Using UPET with PET-OMat-S, runs at several settings were made to find the biaxial strain in the (001) plane at which the strain normal to the plane of P3N5 (Imm2) is 0.191 %, within 0.070 %. Only the settings -2.4, -1.2, +1.2 and +2.4 % were available for the runs.

A first run was made at +2.4 % and gave -1.053 %. It is known that a crystal that is stretched in a plane usually gets thinner across it. As the current value was too low, this pointed towards +1.2 %, and that run returned -0.659 %. A straight line through the last two runs reaches the target at about -1.4 %, so the next run was made at the nearest available setting, -1.2 %, which gives 0.212 %. This is close enough to the target of 0.191 %, so the search ended after three runs.